Using PET-OMat-S in UPET, the Debye temperature is calculated for one candidate after another, in order to find which of 8 crystals that contain cobalt reaches 318 K within 10 K. The values of mean nearest-neighbour distance from earlier calculations are collected in the following table.

| candidate | structure | mean nearest-neighbour distance (Å) |
|---|---|---|
| FeCoB2 | Pmma | 1.965 |
| MnCo2NiB2 | Cm | 2.120 |
| CoNi2AuSn4 | P2/m | 2.576 |
| Co2NiSiGe | P3m1 | 2.351 |
| TiBeCo2 | Heusler | 2.418 |
| Co4Ru2WMo | Amm2 | 2.556 |
| Ti6CoNi2W3 | Cmmm | 2.654 |
| Co5PtSi3 | Amm2 | 2.270 |

The choice is guided by earlier results for crystals that contain cobalt: where the mean nearest-neighbour distance is larger, the Debye temperature mostly takes a smaller value.

1. The first candidate is MnCo2NiB2, whose Debye temperature comes out as 595 K.
2. As the value exceeds the target, the next candidate should have a larger mean nearest-neighbour distance. This is Co4Ru2WMo, at 2.556 Å, which gives 475 K.
3. The result lies above the target. The next choice is therefore Ti6CoNi2W3, whose mean nearest-neighbour distance of 2.654 Å is larger. Its result is 323 K.

This crystal is therefore the one sought, and the search ends.